The aim is to find, among 13 crystals that contain gallium, a crystal whose band gap is 2.83 eV to within 0.10 eV. The band gap was computed with PBEsol in Quantum ESPRESSO 7.5, one candidate at a time. For each candidate, the formation energy is already known from earlier calculations, as listed below.

\begin{tabular}{lrr}
\hline
candidate & structure & formation energy (eV/atom) \\
\hline
GaInO3 & R3m & -1.80 \\
HfGa4O8 & C2/m & -2.31 \\
GaIn3As3P & R3m & -0.19 \\
YAl2GaN4 & P2/m & -1.03 \\
GaB3SbN3 & R3m & -0.43 \\
GaInSbAs & Pm & -0.14 \\
GaIn2Sb2As & Pmn2\_1 & -0.12 \\
Ga4SbAsP4 & R3m & -0.16 \\
YAlGa2N4 & I-4 & -0.97 \\
AlGa3O6 & R3 & -2.22 \\
GaInO3 & Pnma & -1.76 \\
La3GaIn4 & I4/mcm & -0.57 \\
Zr3GaMo3Sn & R3 & -0.17 \\
\hline
\end{tabular}

Among crystals that contain gallium, a higher formation energy mostly goes with a smaller band gap, according to earlier results. This guides which candidate to try next.

1. The first candidate is Zr3GaMo3Sn, whose band gap comes out as 0.00 eV.
2. The result falls short of the target, which points to a crystal with a lower formation energy. For GaInO3 (R3m), with -1.80 eV/atom, the value is 1.41 eV.
3. This is below the target, so we turned to HfGa4O8, whose formation energy of -2.31 eV/atom is lower. Its result is 2.86 eV.

With this result, the crystal is identified after three runs.